How to pick, from crystals of space group P2/m that contain sulfur, a crystal with a chosen volume per atom

Here we search 11 crystals of space group P2/m that contain sulfur for one with a volume per atom of 17.74 Å³, with a tolerance of 0.50 Å³. Each step is a PET-OMat-S calculation in UPET for a single candidate.

Here is the mean atomic mass of each candidate, known before the search begins.

```
candidate   mean atomic mass (u)
Ge4Te2SeS                   82.1
Sn4Te2SeS                  105.1
CoAsS                       55.3
HfPdTe2S2                  100.7
MnGaS2I                     63.1
Pb6TeSe2S3                 135.4
Pb2SeS                     131.4
Pb3SeS2                    127.4
CrAgSnS4                    58.1
Pb4Te2SeS                  149.4
ZrPdTe2S2                   86.2
```

Among crystals of space group P2/m that contain sulfur, earlier results show that the volume per atom is mostly larger when the mean atomic mass is higher. This guides our choice of candidate.

To begin, we take Pb3SeS2, which gives 28.08 Å³.

Too high. The next candidate should have a lower mean atomic mass, so we take CoAsS, at 55.3 u, and get 15.19 Å³.

From a linear estimate through the last two points, the target lay near a mean atomic mass of 69.6 u. The nearest candidate left was MnGaS2I, with 63.1 u. Its result was 25.24 Å³.

A linear estimate from the last two results suggests a mean atomic mass of about 57.3 u. Among the crystals still left, CrAgSnS4 is nearest, at 58.1 u. Its result is 21.27 Å³.

The search is now finished, and it has not found the crystal we were after. From the rule behind the search and the values computed so far, the mean atomic mass should fall between 55.3 u and 58.1 u. Checking the remaining candidates shows that none of them is in this range. The nearest result came from CoAsS, at 15.19 Å³.